We looked for the share of Ge replaced by Sn that brings the lattice parameter a of Mg2Ge (antifluorite) to 6.7390 Å, with a tolerance of 0.0200 Å, using PBEsol in VASP. The runs were limited to 0, 25, 50, 75 and 100 %, so no other settings were available to us.

At 25 %, the result is 6.4568 Å. The value is below the target, but from a single run we do not know in which direction to move. A second run at 50 % gives 6.5515 Å. A linear estimate based on the last two runs gives about 99 %. We ran 100 %, as close to that as possible, and obtained 6.7415 Å. That lies within the tolerance of the target, so no more runs are needed.

Below is a table of all the runs mentioned above, kept in the order in which they were run.

| share replaced (%) | a (Å) |
|---|---|
| 25 | 6.4568 |
| 50 | 6.5515 |
| 100 | 6.7415 |